### Selection of a crystal from crystals that contain oxygen for a set mean nearest-neighbour distance

A search was made among 10 crystals that contain oxygen for a mean nearest-neighbour distance of 2.110 Å, within 0.010 Å, with each candidate calculated in turn using BLYP in SIESTA. The table below gives the known mean atomic mass of each candidate.

```
candidate  structure  mean atomic mass (u)
SnO2        P4_2/nmc                 50.24
Ba2NbSnO6     P4/mmm                 58.23
TaPb2BiO6     P4/mmm                 90.03
Ca2TiSnO6     P4/mmm                 34.27
HfO2        P4_2/mnm                 70.16
CdO         P4_2/mnm                 64.20
LuTaO4          P2/c                 69.99
V2CdO6          C2/m                 34.48
Sr2ZrO4       I4/mmm                 47.21
VO2         P4_2/mnm                 27.65
```

The choice of candidates was guided by earlier results for crystals that contain oxygen, in which the mean nearest-neighbour distance was mostly larger where the mean atomic mass was higher.

Starting with TaPb2BiO6, the calculation gave 2.273 Å. To lower the result, a candidate with a lower mean atomic mass was selected, namely HfO2 (70.16 u). It gave 2.116 Å. The value agreed with the target of 2.110 Å, so this crystal was taken as the one sought.